Task: find the pressure at which the lattice parameter c of SiGePb2C4 (P3m1) reaches 11.4161 Å, within 0.0200 Å. Calculations use revPBE in GPAW. No settings other than 0, 5, 10 and 15 GPa can be run.

Run 1 at 15 GPa: 11.2278 Å. Status: the value is too low. It is known that pressure usually shortens the lattice parameters. Setting 10 GPa lies on the side this indicates, and its result is 11.3193 Å.

The last two runs, joined by a straight line, point to roughly 4.7 GPa. Run at 5 GPa: 11.4261 Å. That meets the target of 11.4161 Å within the set tolerance, so no further runs are needed.